We want to know at which pressure the longitudinal speed of sound of CoSi2 (fluorite) comes to 7.48 km/s, give or take 0.01 km/s. The calculations were done with PET-OMAD-S in UPET 0.3.1. Keep in mind that we can run it at 0, 1.5, 3 and 4.5 GPa, and at no other setting.

At 0 GPa, the first calculation gave 7.76 km/s.

Next comes 1.5 GPa, with a result of 7.72 km/s. The reason for this choice is that the first run, at an end of the available settings, gave a value that was too high, which leaves only one side open.

The direction was right, but the step was too small. The next run, at 4.5 GPa, gave 7.47 km/s.

That meets the target within the tolerance, so there was no need to go further. In all, the search used three runs.

Interpolating between the runs, exactly 7.48 km/s would be reached at about 4.38 GPa.